Target: an effective hole mass of 2.91 mₑ for SiGe3O8 (C2), within 0.01 mₑ. The biaxial strain in the (010) plane is varied. Runs use PBE in VASP. Runs are available only at -1.6, -0.8, 0, +0.8 and +1.6 %.

At 0 %, the first run gives 2.95 mₑ. Too high. A second run at +0.8 % shows which way to go. It gives 2.98 mₑ. A straight line through the two latest runs meets the target at about -1.07 %. At -0.8 %, the nearest setting, the run gives 2.91 mₑ. This meets the target of 2.91 mₑ. No further runs.